Target: bulk modulus of CdS (zinc blende) equal to 59.2 GPa ± 0.5 GPa, varying the share of S replaced by Se. Method: PBEsol, run in VASP. Calculations are available only at the following settings: 0, 25, 50, 75 and 100 %.

Run 1: at 50 %, result 56.9 GPa. The value falls short of the target, and the direction of the dependence is not yet known. A second run at 75 % gives 54.5 GPa. A straight line through the last two runs reaches the target at about 26 %. The nearest available setting is 25 %, which gives 59.4 GPa. The tolerance is met, and no further runs are needed. The search took three runs.